The question here is which of 9 crystals that contain calcium has a maximum zone-centre phonon frequency without LO shift of 243 cm⁻¹, within 20 cm⁻¹, where the maximum zone-centre phonon frequency without LO shift is calculated with SevenNet-0 in SevenNet 0.13.0 one candidate at a time.

Earlier calculations already give the volume per atom of each candidate, as listed in the table below.

```
candidate            volume per atom (Å³)
Ba2CaTi3O9 (P4/mmm)                 12.68
Ca2MgF6 (Immm)                      12.73
CaZrAl2Se6 (I-42m)                  22.48
Ca2IrSnO6 (P4/mmm)                  12.96
CaCl2 (Pnnm)                        29.31
NaCaO2 (P4/mmm)                     13.97
CaNb2PbO6 (P4/mmm)                  13.50
Ba3CaMg2B3O9F3 (R3)                 14.58
CaPd5 (P6/mmm)                      18.56
```

Earlier results for crystals that contain calcium show that those with a larger volume per atom mostly have a lower maximum zone-centre phonon frequency without LO shift, and this guides which candidate to try next. Starting with Ca2IrSnO6, the maximum zone-centre phonon frequency without LO shift is 783 cm⁻¹. That is too high, so a crystal with a larger volume per atom is next: CaZrAl2Se6, whose volume per atom is 22.48 Å³. It gives 323 cm⁻¹. The target lies below this value. The next crystal should have a larger volume per atom, and CaCl2, at 29.31 Å³, is chosen. Its result is 236 cm⁻¹. With this result the search is complete, as this crystal is the one we set out to find.